# Determination of the strain along [11-20] under uniaxial stress at which MnBi2Te4 (R-3m) attains a target volume per atom

The aim is to find the strain along [11-20] under uniaxial stress at which the volume per atom of MnBi2Te4 (R-3m) equals 29.576 Å³ to within 0.030 Å³. Calculations were performed with LDA in CP2K 2026.2. Within this data set, the setting takes the values -4.5, -3, -1.5 and 0 % only.

The search starts at 0 %, with a result of 30.071 Å³. The value obtained so far is too high, and stretching a crystal usually gives it more volume. The search therefore moved to -1.5 %, where the result is 29.908 Å³. Drawing a straight line through the last two points places the target at about -4.6 %. The run at -4.5 %, the nearest available setting, gives 29.564 Å³. With this result inside the tolerance, the search is complete. It required three runs.